Take 12 crystals of space group P4/mmm. We're looking for a mean nearest-neighbour distance of 2.702 Å, to within 0.040 Å. We compute one candidate at a time, with SevenNet-l3i5 in SevenNet 0.13.0.

The table lists the mean atomic mass for each candidate. We have those numbers already.

| candidate | mean atomic mass (u) |
|---|---|
| BaAl4Si3 | 41 |
| LiInO | 46 |
| La2ScAlO6 | 45 |
| Ba2YCu3O8 | 49 |
| Sn4Se3S | 93 |
| K2BiSbO6 | 50 |
| CsZr2BiO6 | 62 |
| CoNi3Si8 | 38 |
| Sr2LaNbO6 | 50 |
| RbLaSn2S6 | 65 |
| CsKBr2 | 83 |
| SrLi2TaNbO7 | 41 |

For crystals of space group P4/mmm, a higher mean atomic mass mostly goes with a larger mean nearest-neighbour distance. That is what earlier results show. So it guides our choice.

Let's begin with Ba2YCu3O8. We get 2.133 Å.

Too low. So next we want a higher mean atomic mass. That's RbLaSn2S6, at 65 u. It gives 2.727 Å.

This crystal fits. The search ends here.